## Finding the biaxial strain in the (100) plane that gives BaSrO4 (Cmmm) a chosen in-plane stress

This section finds the biaxial strain in the (100) plane at which BaSrO4 (Cmmm) has an in-plane stress of −1.4 GPa, within 0.1 GPa. The runs use BEEF-vdW in VASP. The calculations cover only the settings -1, -0.5, +0.5 and +1 %.

At +0.5 %, the first run gives 0.6 GPa. The next run uses −0.5 % and gives −0.7 GPa. This choice follows from the last result, which was too high, and from the fact that more stretching needs more tensile stress. A straight line through the last two points crosses the target at about −1.04 %. The run at −1 %, the nearest setting, gives −1.4 GPa. The result is close enough to the target. The search took three runs.